Tuning the in-plane stress of Nb5V2C3N4 (Imm2) by biaxial strain in the (001) plane

For Nb5V2C3N4 (Imm2), the biaxial strain in the (001) plane is sought at which the in-plane stress equals 11.60 GPa to within 1.00 GPa. The runs are done with PET-OMAD-S in UPET 0.3.1. The available settings are limited to -2.4, -1.2, +1.2 and +2.4 %.

The first run, at +1.2 %, gives 6.08 GPa.

So far the value was too low. The next setting, +2.4 %, lies on the side indicated by the fact that more stretching needs more tensile stress. Its result was 11.42 GPa. This is within the tolerance. The search ends after two runs.